This search covers 15 crystals of the CsCl type. The target maximum zone-centre phonon frequency without LO shift is 101.67 cm⁻¹, within 8.00 cm⁻¹. Candidates are calculated one after the other with SevenNet-0 in SevenNet. For each candidate, earlier calculations provide the volume per atom. These values are listed below.

| candidate | volume per atom (Å³) |
|---|---|
| FeCo | 11.53 |
| ZrRu | 17.68 |
| NiMo | 13.43 |
| TiZn | 15.56 |
| RuSi | 12.71 |
| YZn | 22.97 |
| FePt | 14.34 |
| FeNi | 11.54 |
| YRh | 20.44 |
| TiW | 15.72 |
| InPd | 18.11 |
| IrSi | 13.42 |
| TiMo | 15.82 |
| YCu | 21.04 |
| TaPd | 17.08 |

Guide for the search: in earlier results for crystals of the CsCl type, the maximum zone-centre phonon frequency without LO shift is mostly lower where the volume per atom is larger. YRh is calculated first. The maximum zone-centre phonon frequency without LO shift is 113.01 cm⁻¹. Above the target. Next candidate: YCu, with a larger volume per atom of 21.04 Å³. Result: 99.82 cm⁻¹. It meets the target of 101.67 cm⁻¹ within the tolerance. The search stops after two runs.